Matching the transverse speed of sound to a target across crystals of three elements

One of 13 crystals of three elements is wanted whose transverse speed of sound is 4.71 km/s within 0.10 km/s. The transverse speed of sound comes from PET-MAD-S 1.6+D3(BJ) runs in UPET, one crystal per run. The candidates and their known mean atomic mass:

| candidate | mean atomic mass (u) |
|---|---|
| Ga3In2P5 (C2) | 59.37 |
| Al4As3P (P-43m) | 45.46 |
| Sb4TeSe5 (Cm) | 100.95 |
| AlGa2P3 (P3m1) | 43.23 |
| YAgSe2 (P3m1) | 88.68 |
| TaNbP2 (Imm2) | 83.95 |
| AlIn6As7 (R3m) | 88.60 |
| TaNbP2 (P1) | 83.95 |
| Sc5In3N8 (Cmm2) | 42.58 |
| Sc2InN3 (P-3m1) | 41.13 |
| CsSnI3 (cubic perovskite) | 126.46 |
| Al4GaAs5 (Cm) | 55.23 |
| In3As2P (P3m1) | 87.55 |

In earlier results for crystals of three elements, mean atomic masses and transverse speeds of sound mostly move in opposite directions: a higher mean atomic mass, a lower transverse speed of sound. The selection follows this trend.

1. TaNbP2 (P1) comes first and gives 3.39 km/s.
2. Since that is too low, Al4GaAs5, with a lower mean atomic mass of 55.23 u, is next. Result: 3.14 km/s.
3. With Al4GaAs5 the result moved the wrong way, which shows that the mean atomic mass does not account for everything. Since that is too low, Sc2InN3, with a lower mean atomic mass of 41.13 u, is next. Result: 4.78 km/s.

The crystal fits the target 4.71 km/s. The search is finished.